Screening crystals of space group Pmmm by mean nearest-neighbour distance

There are 8 crystals of space group Pmmm to choose from. We want one with a mean nearest-neighbour distance of 2.758 Å, give or take 0.010 Å. We calculate one candidate at a time with r2SCAN in GPAW 26.7.0.

For each candidate, the mean atomic mass is known in advance. The values are listed here.

| candidate | mean atomic mass (u) |
|---|---|
| Ti3TaSi4 | 54.6 |
| Ta3Al5 | 84.7 |
| Ti3NbSi4 | 43.6 |
| HfTi2V2Si3 | 57.5 |
| CoIrRuW | 134.0 |
| Ti3VSi4 | 38.4 |
| Hf4AlGaPt2 | 150.1 |
| Pb4TeSeS2 | 137.4 |

Among crystals of space group Pmmm, a higher mean atomic mass mostly goes with a larger mean nearest-neighbour distance. This is known from earlier results. It guided my choice.

1. Our first candidate is Ti3TaSi4, with a calculated mean nearest-neighbour distance of 2.597 Å.
2. That value is too low. We move to a higher mean atomic mass and take Ta3Al5, whose mean atomic mass is 84.7 u. The result is 2.762 Å.

This is within the tolerance. So this crystal is the one, found after two runs.